One at a time, 13 crystals of space group Cm that contain tellurium are calculated with SevenNet-l3i5 in SevenNet 0.13.0 until one has a maximum zone-centre phonon frequency without LO shift of 208.75 cm⁻¹, within 8.00 cm⁻¹.

Each candidate has a known volume per atom from earlier calculations. They are as follows.

<table>
<tr><th>candidate</th><th>volume per atom (Å³)</th></tr>
<tr><td>NaLiY2Te4</td><td>30.701</td></tr>
<tr><td>Cd4TeSeS2</td><td>29.473</td></tr>
<tr><td>Zn3Cd2Te3Se2</td><td>29.590</td></tr>
<tr><td>Zn4Te2SeS</td><td>25.549</td></tr>
<tr><td>Cd2FeAgTe4</td><td>33.679</td></tr>
<tr><td>Pt3Te4Se2</td><td>26.085</td></tr>
<tr><td>MgZn2CdTe4</td><td>32.450</td></tr>
<tr><td>Cu2HgSiTeSeS2</td><td>22.840</td></tr>
<tr><td>MnCdTeSe</td><td>30.605</td></tr>
<tr><td>Mg4TeSeS2</td><td>26.583</td></tr>
<tr><td>MgPb4Te2Se3</td><td>30.566</td></tr>
<tr><td>Sc2Ge2Te4S</td><td>28.283</td></tr>
<tr><td>Bi2TeC</td><td>24.959</td></tr>
</table>

Earlier results suggest a rule for crystals of space group Cm that contain tellurium. Those with a larger volume per atom mostly show a lower maximum zone-centre phonon frequency without LO shift, and the next candidate is picked accordingly.

1. The search starts with Bi2TeC, whose maximum zone-centre phonon frequency without LO shift comes out at 400.44 cm⁻¹.
2. Since the value is too high, MgZn2CdTe4 is chosen for its larger volume per atom of 32.450 Å³. Its result is 240.29 cm⁻¹.
3. Above the target, so the search moves to a larger volume per atom. Cd2FeAgTe4, with 33.679 Å³, gives 210.18 cm⁻¹.

This is the crystal in question, and the search ends.